This search looks for the pressure that gives In3Cu2Ag5 (Pm) a lattice parameter c of 9.1279 Å, with a tolerance of 0.0080 Å. All runs use r2SCAN in the unnamed plane-wave code. Runs are available only at 0, 1.5, 3 and 6 GPa.

The first run, at 0 GPa, gives 9.2897 Å. It is known that pressure usually shortens the lattice parameters. The value so far being too high, 1.5 GPa was chosen next and gave 9.2479 Å.

A straight line through the last two runs reaches the target at about 5.8 GPa. The nearest available setting, 6 GPa, gives 9.1269 Å. This meets the target of 9.1279 Å within the tolerance, and the search stops after three runs.